Which of 11 crystals of space group I-42d has a maximum zone-centre phonon frequency without LO shift of 207.3 cm⁻¹, within 20.0 cm⁻¹? The maximum zone-centre phonon frequency without LO shift is calculated one candidate at a time with PET-OMat-S+D3(BJ) in UPET.

The mean nearest-neighbour distance of each candidate is known from earlier calculations:

| candidate | mean nearest-neighbour distance (Å) |
|---|---|
| SiS2 | 2.14 |
| ZnPbP2 | 2.43 |
| Ti2GaPt2Sb | 2.57 |
| SiO2 | 1.63 |
| SiSe2 | 2.30 |
| Hf2InPt2Sb | 2.72 |
| InCuSe2 | 2.46 |
| LiBS2 | 2.04 |
| ZnSnAs2 | 2.50 |
| LiInS2 | 2.41 |
| In2GeTe | 2.71 |

Earlier data on crystals of space group I-42d show a trend. A larger mean nearest-neighbour distance mostly comes with a lower maximum zone-centre phonon frequency without LO shift.

A first calculation on In2GeTe gives 236.5 cm⁻¹. The result exceeds the target. We move to Hf2InPt2Sb, with a larger mean nearest-neighbour distance of 2.72 Å, and get 196.1 cm⁻¹. This meets the target of 207.3 cm⁻¹. The search ends here.